At what share of La replaced by Y does La (fcc) reach a maximum zone-centre vibration frequency of 123.1 cm⁻¹, to within 0.9 cm⁻¹? Calculations with PBEsol in Quantum ESPRESSO 7.5 answer this. We can run calculations at 0, 25, 50, 75 and 100 % and at no other settings.

Starting at 75 %, the result is 127.8 cm⁻¹. The value is too high, but one run alone does not tell us which way to move. A second run at 50 % gives 124.7 cm⁻¹. The direction was right but the step too short. A run further on, at 0 %, gives 101.7 cm⁻¹. Since the results at 0 % and 50 % bracket the target, we try 25 %, which lies between them, and get 120.2 cm⁻¹. No setting meets the tolerance. The target of 123.1 cm⁻¹ lies between the results for 25 % and 50 %, which are neighbours among the available settings, but neither is close enough. The nearer of the two is 50 %, at 124.7 cm⁻¹. A straight line between the two results reaches the target at about 41 %.